We want the biaxial strain in the (110) plane at which SnSe (rock salt) has an in-plane stress of 1.7 GPa, to within 0.2 GPa, and we find it with PBE calculations in VASP. The possible settings are -2.4, -1.2, +1.2 and +2.4 %. Runs at other values are not an option.

A first calculation at +1.2 % yields 1.1 GPa.

The value so far is too low. Since more stretching needs more tensile stress, the next setting to try is +2.4 %, which gives 2.1 GPa.

No setting hits the target. The target of 1.7 GPa lies between the results for +1.2 % and +2.4 %, two neighbouring settings, yet neither comes within the tolerance. The closest is +2.4 %, at 2.1 GPa. A straight line between the two results would reach the target at about +1.9 %.